Matching a target ionisation energy within films that contain gallium

The search looks among 13 films that contain gallium for one with an ionisation energy of 6.73 eV, to within 0.09 eV. Candidates are calculated one after the other with r2SCAN in the unnamed code. The following values of band gap come from earlier calculations on the candidates.

| candidate | crystal structure | film | band gap (eV) |
|---|---|---|---|
| Ga2O3(100) | Pbcn | 7.4 Å | 3.11 |
| AlGaIn2Sb4(010) | Cm | 4.5 Å | 1.38 |
| Sc3GaIn2N6(010) | C2/m | 9.6 Å | 0.95 |
| AlGa4As5(11-20) | R3m | 6.0 Å | 0.55 |
| GaCuO2(100) | Pna2_1 | 5.3 Å | 0.66 |
| Ga2BiSb(11-20) | R3m | 11.2 Å | 0.32 |
| Al5Ga5In5Sb6As9(010) | – | 10 Å, Sb at the surface | 0.55 |
| AlGaO3(11-20) | R-3 | 7.4 Å | 3.04 |
| Ga2CO(11-20) | R3m | 4.9 Å | 0.26 |
| GaP(110) | zinc blende | 17.5 Å | 1.34 |
| Al3Ga3Sb2As4(010) | Cm | 12.5 Å | 0.87 |
| Li5Ga5Te8Se2(11-20) | – | 11 Å, Se at the surface | 1.10 |
| Al2GaAs2P(11-20) | P3m1 | 5.9 Å | 0.70 |

The choice is guided by a trend seen in earlier results for films that contain gallium: those with a larger band gap mostly show a higher ionisation energy.

The search starts with Sc3GaIn2N6(010), whose ionisation energy comes out as 4.22 eV. To bring the value up, a crystal with a larger band gap is chosen: Ga2O3(100), at 3.11 eV. It gives 6.77 eV. With this result the target is met, and the search among the crystals is complete.